The question here is at which biaxial strain in the (001) plane the volume per atom of NdRh3C (Pm-3m) reaches 14.62 Å³, within 0.02 Å³, and we answer it with PBEsol calculations in VASP. The settings open to us are -1.5, -0.75, 0, +0.75 and +1.5 %, and no runs are possible in between.

The search begins at 0 %, where the value is 14.51 Å³.

Our current value is too low. Physics points the way here: stretching a crystal usually gives it more volume. Following that, we moved to +0.75 % and obtained 14.62 Å³. The result is within the tolerance, which completes the search after two runs.